Calculations with WC in SIESTA 5.4.2 are made for one candidate at a time, to find which of 9 point defects in crystals that contain nitrogen has a maximum gap near the Fermi level of 1.17 eV within 0.10 eV.

For each candidate, the distance to the site's neighbours from earlier calculations is shown in the table.

| candidate | crystal structure | defect | mean distance to neighbours (Å) |
|---|---|---|---|
| La3Si2N3O4 | Immm | 12.5% F | 2.6366 |
| Sr2NCl | R-3m | C-doped, +1% biaxial strain in the (0001) plane, cell of 28 atoms | 2.6842 |
| GaN | zinc blende | Sb-doped, cell of 32 atoms | 2.2444 |
| Si3N4 | P6_3/m | 12.5% C | 1.8072 |
| ScAl2InN4 | R-3m | 12.5% Si | 2.0142 |
| NaCNO | R3m | P-doped, cell of 32 atoms | 1.6060 |
| Al2Ga2InN5 | R3m | 6.67% O | 2.0376 |
| H4NF | P6_3mc | Si-doped, cell of 36 atoms | 1.5765 |
| ZrBrN | – | P-doped, sheet, cell of 24 atoms | 2.5083 |

The choice is guided by earlier results for point defects in crystals that contain nitrogen, in which those with a larger distance to the site's neighbours mostly have a smaller maximum gap near the Fermi level.

For Si3N4 with 12.5% C, taken first, the maximum gap near the Fermi level is found to be 2.64 eV. This is too high, so a crystal with a larger distance to the site's neighbours is taken next: Sb-doped GaN, with 2.2444 Å. It gives 1.05 eV. The result falls short of the target, and a candidate with a smaller distance to the site's neighbours is therefore chosen, namely Al2Ga2InN5 with 6.67% O (2.0376 Å). It yields 0.48 eV. With Al2Ga2InN5 with 6.67% O, the search moves away from the target despite the rule of thumb, indicating that the distance to the site's neighbours is not all that counts. Further candidates are considered. As the value is too low, ScAl2InN4 with 12.5% Si is calculated next, its distance to the site's neighbours being smaller at 2.0142 Å. The result is 1.16 eV. This crystal is therefore the one sought, and the search is ended.